## Selecting from crystals that contain selenium by density

Among 10 crystals that contain selenium, one with a density of 7.5 g/cm³ is sought. The tolerance is 0.1 g/cm³. Candidates are calculated one after another with LDA in the unnamed code. Each candidate appears below with its known mean atomic mass.

```
candidate       structure  mean atomic mass (u)
Ge3SnSe4            Pm-3m                 81.56
InBiSeO2             I4mm                 86.95
GaAuTeSe       I2_12_12_1                118.32
ZrTiSe4             P-4m2                 75.83
Sc3BiTe5Se             Cm                106.08
Cs2RbTaSe8          I-42m                 97.00
Ge2Pb2Te3Se2S          Cm                113.25
Mg5CdSe6             P3m1                 58.98
Fe2SeS              P-6m2                 55.68
Sc2SeO2             I-4m2                 40.18
```

Among crystals that contain selenium, a higher mean atomic mass mostly goes with a higher density. The search uses this to pick candidates. A first calculation for Ge3SnSe4 yields a density of 6.1 g/cm³. This result is too low. A crystal with a higher mean atomic mass is therefore next. This is Sc3BiTe5Se, with a mean atomic mass of 106.08 u. It gives 6.3 g/cm³. The value is below the target. The next candidate should have a higher mean atomic mass. GaAuTeSe has 118.32 u, and it gives 7.6 g/cm³. The tolerance is met. The search ends after three runs.